Goal: a density of 2.78 g/cm³ for MgCN2 (R-3m), within 0.02 g/cm³, by tuning the pressure. Calculations: r2SCAN in GPAW 26.7.0. My runs have to be done at one of 0, 4, 8, 12 and 16 GPa.

Starting at 0 GPa, I get 2.46 g/cm³. So far the result is too low. I know that pressure raises the density, so the next setting to try was 4 GPa. It gave 2.56 g/cm³. By a straight line through the last two results, the target lies at about 12.8 GPa. I ran the nearest setting, 12 GPa, and got 2.72 g/cm³. A straight line through the last two runs reaches the target at about 15.0 GPa. The nearest setting available is 16 GPa, which gives 2.79 g/cm³. This is within tolerance, so the search ends after four runs.